The question here was which of the 11 crystals of three elements reaches a transverse speed of sound of 2.80 km/s to within 0.10 km/s. I used PET-OMat-S in UPET and calculated the candidates one after the other. For every candidate the mean atomic mass was known beforehand, as shown in the table.

| candidate | mean atomic mass (u) |
|---|---|
| CoNiPd4 (P4/nmm) | 90.55 |
| Ti4PdSi (P-6m2) | 54.33 |
| CdPb5S6 (C2/m) | 111.73 |
| Hf2GeSn (R3m) | 137.08 |
| ZrCoSi2 (Pmn2_1) | 51.58 |
| Hf3Nb2N5 (R-3m) | 79.13 |
| Cd4HgTe5 (I-4) | 128.82 |
| Al3In5Te8 (C2) | 104.74 |
| LaAlO3 (cubic perovskite) | 42.78 |
| SrAg2S2 (P-3m1) | 73.50 |
| Sc2GaN3 (I4/mmm) | 33.61 |

For crystals of three elements, earlier results suggest that the transverse speed of sound is mostly lower when the mean atomic mass is higher. I used this rule to pick candidates. For Al3In5Te8, the first candidate, I got a transverse speed of sound of 1.53 km/s. This was too low, so I chose a crystal with a lower mean atomic mass next: SrAg2S2, whose mean atomic mass is 73.50 u. It gave 2.03 km/s. To bring the result up, I went to ZrCoSi2, which has a lower mean atomic mass (51.58 u). Its result was 3.36 km/s. Using the last two results for a linear estimate, I expected the target at a mean atomic mass of about 60.81 u. Among the remaining crystals, Ti4PdSi with 54.33 u was the nearest, and its result was 2.75 km/s. This crystal is the one I was looking for, so the search ended there.